# Data on Na (bcc): lattice parameter a versus pressure

At which pressure does the lattice parameter a of Na (bcc) come to 3.68 Å, within 0.02 Å? The question was answered with PBEsol calculations carried out in Quantum ESPRESSO 7.5. Runs are available at 2, 4, 6 and 8 GPa and at no other settings, which means the setting in question can only be one of these.

The first run, at 8 GPa, gives 3.60 Å. It is known that pressure usually shortens the lattice parameters. With the current value too low, this pointed the search toward 6 GPa, and the run there gave 3.68 Å. The result is within the tolerance of the target, which concludes the search.